Reaching a set density in Si3Ge2PbC2 (P3m1) by varying the pressure

Goal: find the pressure at which Si3Ge2PbC2 (P3m1) has a density of 6.092 g/cm³ (±0.020 g/cm³). All runs used LDA in CP2K 2026.2. Runs are only available at 0, 2, 4 and 6 GPa.

A first run at 4 GPa gives 6.335 g/cm³. The value is too high, and since pressure raises the density, the next run uses 0 GPa. It gives 6.084 g/cm³. Close enough to 6.092 g/cm³, so that ends the search after two runs. An interpolation between the runs puts exactly 6.092 g/cm³ at about 0.13 GPa.